## Minimum direct gap of H4C9N2O (C2/m) as a function of pressure

The pressure at which the minimum direct gap of H4C9N2O (C2/m) reaches 1.29 eV, within 0.01 eV, is sought by calculations with LDA in SIESTA 5.4.2. Structural relaxation had been carried out separately, with HSE06+D3, prior to these calculations. Runs are restricted to 0, 0.5, 1, 1.5 and 2 GPa.

The first run, at 1.5 GPa, gives 1.22 eV. A second run at 2 GPa is needed, because the first value is too low and one run gives no direction. It yields 1.19 eV. A linear estimate from the last two runs places the target at about 0.33 GPa. The run is made at 0.5 GPa, the nearest available setting, and gives 1.29 eV. The result is close enough to 1.29 eV, so the search is ended. In total, three runs were made.